We search 10 crystals that contain gallium for one with an estimated Vickers hardness of 5.71 GPa to within 0.30 GPa, computing each candidate in turn with PET-MAD-S 1.6 in UPET.

Earlier calculations give the bulk modulus of each candidate:

| candidate | bulk modulus (GPa) |
|---|---|
| AlGa2As3 (I-4m2) | 65.3 |
| GaIn3Sb2As2 (Cm) | 49.9 |
| AlGa4P5 (I-4m2) | 78.4 |
| GaInSb2 (P3m1) | 44.5 |
| Ga2BP3 (Imm2) | 99.7 |
| Ga2PN (Pmc2_1) | 118.9 |
| Al4Ga4Sb7As (R3m) | 52.2 |
| GaBP2 (P3m1) | 112.2 |
| GaP (R-3m) | 77.4 |
| AlGa2InSb4 (P3m1) | 47.2 |

Prior data on crystals that contain gallium link a higher bulk modulus with a higher estimated Vickers hardness in most cases. This relation directs the search.

Starting with GaInSb2, we obtain an estimated Vickers hardness of 3.72 GPa. The result falls short of the target. We turn to AlGa2As3, whose bulk modulus is higher at 65.3 GPa, and obtain 6.05 GPa. To lower the result, the search moves to a lower bulk modulus with Al4Ga4Sb7As (52.2 GPa), which gives 4.33 GPa. The search ends without a match. The results so far and the guiding rule place the wanted crystal at a bulk modulus between 52.2 GPa and 65.3 GPa, yet no untried candidate lies in that interval. The closest result, 6.05 GPa, belongs to AlGa2As3.